**Tuning the pressure of Hf (fcc) through the volume per atom**

We look for the volume per atom that brings the pressure of Hf (fcc) to −6.6 GPa, with a tolerance of 0.4 GPa. The calculations use revPBE+D3(BJ) as implemented in VASP 6.6.1. Runs are only possible at the following settings: 21.392, 21.882, 22.302, 22.757 and 23.213 Å³.

The search begins at 22.302 Å³, with a result of −3.0 GPa. So far the value is too high. Since a smaller volume means a higher pressure, the next run moves to the side that this points to, with 22.757 Å³, and gives −4.9 GPa. A linear estimate through the two most recent results points to about 23.16 Å³. At 23.213 Å³, the nearest setting available, we get −6.6 GPa. With the result inside the tolerance around the target of −6.6 GPa, the search is complete.